**Selecting one of the crystals of space group P3m1 by its maximum zone-centre phonon frequency without LO shift**

Which of 10 crystals of space group P3m1 reaches a maximum zone-centre phonon frequency without LO shift of 698.05 cm⁻¹, within 20.00 cm⁻¹? To answer this, I computed the maximum zone-centre phonon frequency without LO shift of one candidate at a time with PET-OMAD-S in UPET 0.3.1. The following table gives the previously calculated bulk modulus for each candidate.

| candidate | bulk modulus (GPa) |
|---|---|
| PdPtSbAs | 127.3 |
| Mg2CdAsP | 59.7 |
| ZrWC | 212.1 |
| MgZn2CdS4 | 65.2 |
| Hf3VC2N2 | 235.7 |
| CdCu3Se2S2 | 72.7 |
| Al4SbAs3 | 61.8 |
| ZnCd4HgTe4Se2 | 44.1 |
| ZrNbCN | 251.0 |
| ZnCd3Te4 | 41.6 |

The choice of candidates was guided by earlier results for crystals of space group P3m1, in which a higher bulk modulus was mostly accompanied by a higher maximum zone-centre phonon frequency without LO shift. The search opened with Mg2CdAsP, which yielded 298.02 cm⁻¹. With the result too low, I selected Hf3VC2N2, which has a higher bulk modulus of 235.7 GPa. It yielded 658.79 cm⁻¹. That is too low. Moving to a higher bulk modulus, I calculated ZrNbCN, whose bulk modulus is 251.0 GPa, and found 701.52 cm⁻¹. At 701.52 cm⁻¹, the 698.05 cm⁻¹ target is met by ZrNbCN. In all, the search required three runs.